Screening of films that contain bromine for a target electron affinity

Which of 9 films that contain bromine has an electron affinity of 2.1 eV, within 0.1 eV? The electron affinity is calculated with PBEsol in VASP, one candidate at a time. Before these calculations, the structures had been relaxed with PBE. The band gap of each candidate is known from earlier calculations and is listed below.

```
candidate,crystal structure,film,band gap (eV)
TiBrCl(100),P4/nmm,6.9 Å,0.41
Li5I3Br2(110),–,"11 Å, Br at the surface",3.27
KBr(001),rock salt,13.4 Å,4.06
KBrO3(11-20),R3m,18.1 Å,4.06
Cs2BrCl(10-10),R-3m,8.9 Å,3.17
Cd3Br2F4(111),–,"10 Å, Br at the surface",1.95
RbKIBr(110),P4/mmm,14.1 Å,3.93
CsTlBrCl(110),P4mm,10.3 Å,3.13
CuAgBr2(11-20),R3m,8.4 Å,0.96
```

For films that contain bromine, earlier results link a larger band gap to a smaller electron affinity in most cases. The choice of the next candidate follows this trend.

For the first candidate, KBr(001), the electron affinity comes out as 1.6 eV. This is too low, so the next candidate has a smaller band gap: Li5I3Br2(110), at 3.27 eV. It gives 2.0 eV. Its result meets the target of 2.1 eV within the tolerance, and the search among the crystals ends.